The task in this entry is to find, among 11 crystals that contain selenium, one whose band gap is 1.366 eV within 0.060 eV. Each candidate is calculated separately with revPBE in FLEUR. Before these calculations I relaxed the crystal structures with a different method, PBE.

For every candidate I already have the mean atomic mass, as the following table shows.

| candidate | structure | mean atomic mass (u) |
|---|---|---|
| Sr3GeSe | P3m1 | 82.9 |
| LuTlSeS | R3m | 122.6 |
| ZnCdSeS | P3m1 | 72.2 |
| Zn4SeS3 | P-43m | 54.6 |
| Al2CdSe4 | spinel | 68.9 |
| MnSe | I-4m2 | 67.0 |
| LaFeSe3 | cubic perovskite | 86.3 |
| Mg2Cd2Te3Se | Amm2 | 91.9 |
| Pb2SeS | R-3m | 131.4 |
| HgSn2Te2Se | P-3m1 | 128.7 |
| Sr3SnSe | P3m1 | 92.1 |

For crystals that contain selenium, earlier results show that a smaller band gap mostly comes with a higher mean atomic mass. This guides my choice among the candidates.

1. A first calculation, for LaFeSe3, gives a band gap of 0.000 eV.
2. The result stays under the target, so the next candidate should have a lower mean atomic mass. For MnSe, with 67.0 u, I get 1.407 eV.

With this result the crystal matches the target, and I stop.